Using the unnamed code at the r2SCAN+rVV10 level, we search for the strain along [001] under uniaxial stress that brings the uniaxial stress of MoO3 (P2_1/m) to -0.7 GPa within 0.1 GPa. We considered exclusively the values -1.5, -0.75, +0.75 and +1.5 %.

Starting from -0.75 %, the result is -0.3 GPa. At this stage the result is too high. It is known that more stretching needs more tensile stress. The search therefore moves to -1.5 %, which yields -0.7 GPa. The result agrees with the target of -0.7 GPa within the tolerance, and the search is complete.